**Target transverse strain of NaS (P6_3/mmc): search over the strain along [0001] under uniaxial stress**

This search seeks the strain along [0001] under uniaxial stress for which the transverse strain of NaS (P6_3/mmc) equals -0.12 % within 0.01 %. All runs are PBE calculations in VASP. Only the settings -1, -0.5, +0.5 and +1 % are available for calculation.

The search starts at -1 %, which gives 0.12 %. The last result was too high. The relevant physical fact is that a crystal that is stretched in one direction usually shrinks across it. Accordingly, -0.5 % was chosen next. This run gave 0.06 %. The last two runs, joined by a straight line, point to about +1.00 %. The closest available setting, +1 %, gives -0.12 %. This result matches the target of -0.12 % within the tolerance. The search ends here, after three runs.